# Finding the share of Zn replaced by Mg that gives Zn5CdO6 (R3) the right lattice parameter c

Calculations with MACE-MPA-0 in MACE are used to track down the share of Zn replaced by Mg at which the lattice parameter c of Zn5CdO6 (R3) comes to 16.134 Å, allowing a margin of 0.010 Å. Because runs can only be performed at 0, 20, 60, 80 and 100 %, the question comes down to choosing among these settings.

Starting at 0 %, the calculation returns 16.170 Å. The search began at the edge of the range, where the result turned out too high. That narrowed the options to settings on one side only, and the following run, with 20 %, gives 16.128 Å.

This is within the tolerance of the target value, so no further runs are needed. An interpolation between the runs puts the point of exactly 16.134 Å at roughly 17.1 %.